optB88-vdW calculations with SIESTA locate the pressure giving RbPbI2Br (Pmmm) a mean nearest-neighbour distance of 3.1103 Å (tolerance 0.0090 Å). Calculations are available only at 0, 1.5, 3 and 6 GPa.

At 0 GPa, the result is 3.2986 Å. The value is too high. Since pressure usually brings the atoms closer together, the next setting is 3 GPa, which gives 3.1873 Å. From a straight line through the last two points, the target lies near 5.1 GPa. The run at 6 GPa, closest to it, yields 3.1164 Å. With this result within tolerance, the search for 3.1103 Å ends.